Our task is to find the thickness of a film with (001) faces that brings the work function of YSb (rock salt) to 4.113 eV, within 0.010 eV. Each trial is a calculation with PBE, run in VASP. Before these calculations, each structure had been relaxed with PBEsol. The choice is restricted. Runs are possible at 9.2, 12.2, 15.3 and 18.4 Å, and not at values in between.

The first run, at 15.3 Å, gives 4.148 eV. We are above the target so far. To learn which way to go, we calculate at 12.2 Å as well, which gives 4.115 eV. That is close enough to 4.113 eV, and we can stop here.